Which of these 15 crystals that contain magnesium has a band gap of 1.51 eV, within 0.20 eV? To find out, we calculate the band gap candidate by candidate, with PBE0@PBE in GPAW 26.7.0. Before these calculations, the structures were relaxed with a different method, PBE.

For every candidate the mean atomic mass is known in advance, as listed below.

| candidate | mean atomic mass (u) |
|---|---|
| SrMg2Bi2 (P-3m1) | 111 |
| MgCdSeS (Pmm2) | 62 |
| Mg2ZnCdO4 (I4/mmm) | 36 |
| Mg7SiN6 (Ibam) | 20 |
| MgZnO2 (C2/m) | 30 |
| MgHf2O5 (Cmcm) | 58 |
| MgZnF4 (P-42_1m) | 28 |
| Mg2SiGeO6 (R3) | 25 |
| Mg3ZnTe4 (P-43m) | 81 |
| Mg5HgO6 (C2/m) | 35 |
| MgGeO3 (C2/c) | 29 |
| MgZn3Se2S2 (P3m1) | 55 |
| Mg3Zn2CdSe3S3 (Cm) | 54 |
| Mg2Zn2TeS3 (Amm2) | 50 |
| CaMgF4 (Cmcm) | 23 |

For crystals that contain magnesium, earlier results suggest a simple trend: the mean atomic mass and the band gap tend to move in opposite directions, so a higher mean atomic mass mostly means a smaller band gap. We let this trend guide the search.

We begin with MgZnO2, which gives 4.52 eV. The result is above the target. We therefore choose a candidate with a higher mean atomic mass, namely MgCdSeS at 62 u, and obtain 3.14 eV. That lies above the target, so we look for a higher mean atomic mass. The choice is Mg3ZnTe4, whose mean atomic mass is 81 u, and the result is 3.29 eV. This result for Mg3ZnTe4 lies further from the target, which the rule of thumb did not predict. So the mean atomic mass is only part of the picture, and we carry on. We are above the target, and a crystal with a higher mean atomic mass comes next: SrMg2Bi2, at 111 u. Its result is 1.62 eV. This is close enough to the target, so we have found the crystal in question.